This part of the data set asks at which pressure the band gap of LaLuAl2O6 (P-3m1) reaches 3.97 eV, within 0.02 eV. The answer comes from calculations with r2SCAN-L in VASP 6.6.1. Before these calculations, all structures were relaxed with a different method, HSE06. The data set contains runs for 0, 5, 10, 15 and 20 GPa, and for no other settings.

Starting at 5 GPa, the calculation gives 3.75 eV. This is too low. With one run it is not yet clear which way to go, so a second run is made at 10 GPa. It gives 3.87 eV.

A linear estimate from the last two runs gives about 14.2 GPa. The next run is therefore at 15 GPa, the nearest available setting, and the result is 3.98 eV. Since this falls within the tolerance, the search is complete.